Using CP2K 2026.2 with LDA, we determined which biaxial strain in the (001) plane brings the density of TiO2 (P4_2/mnm) to 4.426 g/cm³, allowing a deviation of 0.006 g/cm³. Runs are available at -1, -0.5, 0, +0.5 and +1 % and at no other settings.

Starting at 0 %, we obtain 4.395 g/cm³. The value obtained so far is too low. Since stretching a crystal usually lowers its density, the next run was made at -1 %, which gives 4.453 g/cm³. A linear estimate based on the last two points places the target near -0.53 %. We therefore ran at -0.5 %, the closest setting available, and obtained 4.424 g/cm³. This lies within the tolerance, and the search ends here.